Searching crystals of space group I4/mcm that contain germanium for a target formation energy

Target: formation energy of −0.086 eV/atom ± 0.010 eV/atom among 8 crystals of space group I4/mcm that contain germanium. Candidates are calculated one by one with r2SCAN in the unnamed code. Each candidate's mean nearest-neighbour distance is already known from earlier calculations, as listed below.

```
candidate  mean nearest-neighbour distance (Å)
RuGe2                                     2.55
Pd3Ge                                     2.54
Mo5Ge3                                    2.56
Ir3Ge                                     2.52
Pt3Ge                                     2.56
CoGe2                                     2.49
VMo4Si2Ge                                 2.52
Th2Ge                                     3.13
```

In earlier results for crystals of space group I4/mcm that contain germanium, mean nearest-neighbour distance and formation energy mostly move in opposite directions: a larger mean nearest-neighbour distance goes with a lower formation energy. The next candidate is chosen on that basis.

Run 1, Pt3Ge: −0.308 eV/atom. To bring the value up, CoGe2 is chosen for its smaller mean nearest-neighbour distance (2.49 Å). Result: 0.050 eV/atom. Above target. Next is RuGe2, with a larger mean nearest-neighbour distance of 2.55 Å: −0.085 eV/atom. The result is close enough to −0.086 eV/atom, and the search ends with this crystal.